Using VASP with PBE, we search for the strain along [0001] under uniaxial stress giving MoC (WC type) a minimum optical phonon frequency of 513 cm⁻¹, within 2 cm⁻¹. Any run has to use one of -1, -0.5, 0, +0.5 and +1 %.

A first run at 0 % returns 517 cm⁻¹.

Too high so far. To find the right direction, a second run at +1 % is made, giving 496 cm⁻¹.

The results at 0 % and +1 % enclose the target, so +0.5 % comes next and yields 506 cm⁻¹.

Among the available settings, none meets 513 cm⁻¹ within the tolerance. The two neighbours 0 % and +0.5 % enclose it, with 0 % closest at 517 cm⁻¹. Linear interpolation between their results gives about +0.18 %.

The following table gives each run in turn, from first to last.

<table>
<tr><th>strain (%)</th><th>min. optical phonon at Γ (cm⁻¹)</th></tr>
<tr><td>0</td><td>517</td></tr>
<tr><td>1</td><td>496</td></tr>
<tr><td>0.5</td><td>506</td></tr>
</table>